Using PBE+D3(BJ) in the unnamed plane-wave code, we look for the pressure at which MoTe2 (2H-MoS2 type) has a width of the top valence band of 0.99 eV, give or take 0.02 eV. The settings we can compute are limited to -2, -1, 0, 0.3, 0.7 and 5 GPa.

The starting point is 0.3 GPa, with a result of 1.05 eV.
Too high so far. Since one run gives no direction, we add a run at 0.7 GPa and get 1.09 eV.
A straight line through the last two runs reaches the target at about -0.30 GPa. The nearest available setting is 0 GPa, which gives 1.03 eV.
That moved in the right direction, though not far enough. The next run is at -1 GPa, further on, and gives 0.99 eV.
That is within the tolerance, so the search stops here.

For reference, here are all the runs described above, in the order we made them.

```
pressure (GPa)  top valence band width (eV)
0.3                                    1.05
0.7                                    1.09
0                                      1.03
-1                                     0.99
```